Among 11 films with (100) faces that contain chlorine, I looked for one with an electron affinity of 1.83 eV, within 0.10 eV, calculating the electron affinity with PBEsol in GPAW 26.7.0 for one candidate at a time. The following table gives the band gap of the candidates, taken from earlier calculations.

```
candidate,crystal structure,film,band gap (eV)
ZnCl2(100),Pna2_1,12.8 Å,3.188
Na2MgCl4(100),Pbam,17.2 Å,3.984
AgBiSCl2(100),Cmcm,8.0 Å,1.575
PbCl2(100),Pnma,11.3 Å,2.846
RbGeCl3(100),P2_1/m,5.5 Å,3.855
YClO(100),P4/nmm,3.9 Å,5.123
BaClF(100),P4/nmm,6.5 Å,4.700
K5Br2Cl3(100),Immm,6.7 Å,3.986
Ga2AsCl(100),Pmn2_1,4.0 Å,1.171
K2MgCl4(100),I4/mmm,12.3 Å,4.418
Rb2CdCl4(100),I4/mmm,7.8 Å,3.142
```

For films with (100) faces that contain chlorine, earlier results indicate that the electron affinity is mostly smaller where the band gap is larger. The choice of candidates followed this.

1. The search began with Rb2CdCl4(100), which gave 2.90 eV.
2. The result being too high, the next candidate was K2MgCl4(100), which has a larger band gap (4.418 eV). It gave 1.80 eV.

The search can stop here, as this crystal matches the target value, 1.83 eV.